The question was at which thickness of a hydrogen-capped film with (10-10) faces the ionisation energy of SiC (wurtzite) would come to 4.95 eV, with a tolerance of 0.01 eV. Calculations with PBEsol in Quantum ESPRESSO were used to answer it. Only the settings 5.3, 8, 10.7 and 13.3 Å were accessible to the calculations.

At 13.3 Å, the first calculation gave 4.93 eV. The opening run sat at one end of the range of settings, and its result was too low. That left settings on one side only, and the run at 8 Å that followed gave 4.98 eV.

The results at 8 Å and 13.3 Å bracketed the target. A run at 10.7 Å, in between, gave 4.95 eV. That result was close enough to 4.95 eV, so the search stopped after three runs.